At which share of Si replaced by Sn does the lattice parameter a of HfTiSi2Ge2 (F222) reach 5.107 Å, give or take 0.010 Å? Calculations with PET-MAD-S 1.6 in UPET can answer that. Runs are possible at 0, 8.33, 12.5 and 25 %, and at no other settings.

At 25 %, the first calculation comes out at 5.132 Å.

The opening run sat at one end of the range of settings, and its value was too high. With only one direction left to explore, we move to 12.5 %, which produces 5.076 Å. No setting hits the target. The target of 5.107 Å lies between the results for 12.5 % and 25 %, two neighbouring settings, yet neither comes within the tolerance. The closest is 25 %, at 5.132 Å. A straight line between the two results would reach the target at about 19.4 %.